The aim is to find the thickness of a film with (110) faces for which GaP (zinc blende) has an electron affinity of 5.077 eV, with a tolerance of 0.040 eV. Each run is a calculation with MS2 in GPAW. The atomic positions and cell shapes were taken from a prior relaxation with PBEsol. Results can be looked up for the settings 5.8, 9.6, 13.5 and 17.3 Å, but not for any intermediate setting.

A first calculation at 13.5 Å yields 4.402 eV.

That is too low, and one run alone does not show which way to go, so a second run is made at 5.8 Å. It gives 5.074 eV.

That is close enough to the target of 5.077 eV, and the search ends after two runs.